For TaNb2 (Fmmm), the biaxial strain in the (001) plane that gives a volume per atom of 17.884 Å³ within 0.020 Å³ is determined with PBE, using Quantum ESPRESSO 7.5. Runs are restricted to -2.4, -1.6, -0.8 and 0 %.

The initial calculation is performed at 0 % and yields 18.220 Å³. Because stretching a crystal usually gives it more volume, and the value so far is too high, the search was moved to -1.6 %. A value of 18.007 Å³ was found. From a straight line through the two most recent results, the target is expected near -2.52 %. At -2.4 %, the closest available setting, 17.896 Å³ is obtained. The result is close enough to 17.884 Å³, so the search is ended. In total, three runs were made.